For Ge2Sn2TeSe3 (P4/mmm), the pressure is sought at which the volume per atom equals 23.9 Å³ to within 0.1 Å³. The runs are done with LDA in CP2K 2026.2. Runs are available only at 0, 0.5, 1 and 2 GPa.

A first calculation at 0 GPa yields 24.7 Å³. So far the value was too high. The next setting, 1 GPa, lies on the side indicated by the fact that pressure lowers the volume per atom. Its result was 24.3 Å³.

A linear estimate from the last two results puts the target near 2.00 GPa. The closest setting is 2 GPa, which gives 23.9 Å³. The value is close enough to the target, so no further run is needed. The search took three runs.